Setting the density of Co9S8 (Fm-3m) by varying the biaxial strain in the (001) plane

We ask at which biaxial strain in the (001) plane the density of Co9S8 (Fm-3m) reaches 5.528 g/cm³, within 0.009 g/cm³. We answer this with MACE-MPA-0 calculations in MACE 0.3.16. Calculations are available only at 0, +0.75, +1.5 and +2.25 %.

We start at 0 %. This gives 5.544 g/cm³. The result to date is too high. The next step follows from the fact that stretching a crystal usually lowers its density. Setting +1.5 % gives 5.455 g/cm³.

The target lies between the results at 0 % and +1.5 %, so the next run is at +0.75 %, between the two. It gives 5.500 g/cm³. Settings 0 % and +0.75 % are adjacent, and their results enclose the target of 5.528 g/cm³. Neither is within the tolerance. The search therefore ends without a match. The nearest result is 5.544 g/cm³, obtained with 0 %. Interpolation suggests about +0.27 %.